**Target lattice parameter c of W2Si3Ge (Imma): scan in pressure**

This section finds the pressure giving W2Si3Ge (Imma) a lattice parameter c of 7.970 Å, within 0.003 Å, using PET-OMat-S calculations in UPET. Calculations are available only at 0, 1.5, 3 and 6 GPa.

At 1.5 GPa, the first calculation yields 7.954 Å. Value so far: too low. Physically, pressure usually shortens the lattice parameters. The search therefore moves to 0 GPa, with the result 7.971 Å. This is within the tolerance, and the search ends. An exact value of 7.970 Å corresponds, by interpolation, to about 0.09 GPa.